## Selecting from crystals of space group Pmm2 by density

Calculations with CHGNet 0.3.0 in the chgnet package were made, one candidate at a time, to find which of 12 crystals of space group Pmm2 reached a density of 8.6 g/cm³, within 0.3 g/cm³.

The following table lists the known mean atomic mass of each candidate.

<table>
<tr><th>candidate</th><th>mean atomic mass (u)</th></tr>
<tr><td>HfNb3O8</td><td>48.8</td></tr>
<tr><td>MoTe3O12</td><td>41.9</td></tr>
<tr><td>AlCu3Ag4</td><td>81.1</td></tr>
<tr><td>NiRu3</td><td>90.5</td></tr>
<tr><td>BaSn2PbO6</td><td>67.8</td></tr>
<tr><td>MnCu2SnSe4</td><td>77.1</td></tr>
<tr><td>ZnCdSeS</td><td>72.2</td></tr>
<tr><td>Fe2CoPt2Ir3</td><td>142.2</td></tr>
<tr><td>GaCuAg5Sn</td><td>98.9</td></tr>
<tr><td>AlGa3Sb4</td><td>90.4</td></tr>
<tr><td>NbCrN2</td><td>43.2</td></tr>
<tr><td>Ga4As3P</td><td>66.8</td></tr>
</table>

Among crystals of space group Pmm2, earlier results had shown that a higher mean atomic mass was mostly accompanied by a higher density. I used this to choose the next candidate. First, MnCu2SnSe4 was calculated, with a result of 5.3 g/cm³. The result was too low. A candidate with a higher mean atomic mass was therefore chosen, GaCuAg5Sn at 98.9 u, and it gave 9.2 g/cm³. The last two results, joined by a straight line, pointed to a mean atomic mass of about 95.5 u. The nearest remaining candidate, NiRu3 with 90.5 u, gave 11.3 g/cm³. Contrary to the rule of thumb, NiRu3 moved the result away from the target. The mean atomic mass evidently did not decide the outcome on its own, and the search went on. Since the result was too high, the next candidate was chosen with a lower mean atomic mass. This was AlCu3Ag4 (81.1 u), which gave 8.7 g/cm³. This was the crystal that had been sought, and the search ended there.